A target ionisation energy among films that contain oxygen

Which of 9 films that contain oxygen reaches an ionisation energy of 6.49 eV, within 0.08 eV, is settled by calculation. With r2SCAN in VASP, the candidates are treated one at a time.

We begin from the mean nearest-neighbour distance of the candidates, available from earlier calculations and listed below.

<table>
<tr><th>candidate</th><th>crystal structure</th><th>film</th><th>mean nearest-neighbour distance (Å)</th></tr>
<tr><td>Ba2YNbO6(110)</td><td>Fm-3m</td><td>11.9 Å</td><td>2.156</td></tr>
<tr><td>AgReO4(001)</td><td>I4_1/a</td><td>11.6 Å</td><td>1.874</td></tr>
<tr><td>NaSbO3(100)</td><td>Pnma</td><td>5.5 Å</td><td>1.995</td></tr>
<tr><td>Al2Si2O7(001)</td><td>C2/c</td><td>4.4 Å</td><td>1.622</td></tr>
<tr><td>RbO(100)</td><td>Immm</td><td>6.2 Å</td><td>2.152</td></tr>
<tr><td>Nb2O5(010)</td><td>Pmmn</td><td>6.4 Å</td><td>1.866</td></tr>
<tr><td>HfO2(100)</td><td>C2/m</td><td>18.9 Å</td><td>1.976</td></tr>
<tr><td>Al2CO(11-20)</td><td>P-6m2</td><td>5.2 Å</td><td>1.924</td></tr>
<tr><td>HfTiO4(100)</td><td>I-4m2</td><td>5.8 Å</td><td>1.891</td></tr>
</table>

Within films that contain oxygen, earlier results show a larger mean nearest-neighbour distance mostly paired with a lower ionisation energy, and this is what guides the choice here.

The search starts with Nb2O5(010). Its ionisation energy is 6.08 eV. The value falls short, so we pick Al2Si2O7(001), whose mean nearest-neighbour distance is smaller at 1.622 Å. It yields 6.47 eV. Its result lies within the tolerance of the target, so this is the crystal sought, found after two runs.